**SrTiO3 (cubic perovskite): choice of strain along [111] under uniaxial stress for a target density**

This entry looks for the strain along [111] under uniaxial stress at which SrTiO3 (cubic perovskite) has a density of 5.05 g/cm³, within 0.01 g/cm³. The runs use PBE in GPAW 26.7.0. Calculations can be run at -3, -1.5, 0, +1.5 and +3 % and at no other settings.

At 0 %, the first result is 4.97 g/cm³. A value that is too low calls for a change of setting. It is known that stretching a crystal usually lowers its density. This points to -3 %. With -3 %, the value is 5.05 g/cm³. The search ends here, after two runs. The result is within the tolerance.